# Exercise: adjusting the share of Br replaced by I to set the density of BiBrO (Pnma)

We look for the share of Br replaced by I that brings the density of BiBrO (Pnma) to 7.308 g/cm³, with a tolerance of 0.010 g/cm³, using r2SCAN calculations in the unnamed code. Calculations can only be run at the following settings: 0, 25, 50, 75 and 100 %.

The first calculation is made at 75 % and gives 7.371 g/cm³. That value is too high, but a single run does not show in which direction to move. A second run at 50 % gives 7.425 g/cm³.

Moving this way made things worse, so the next run is at 100 %, on the opposite side. It gives 7.313 g/cm³. That is within the tolerance, so the search finishes after three runs.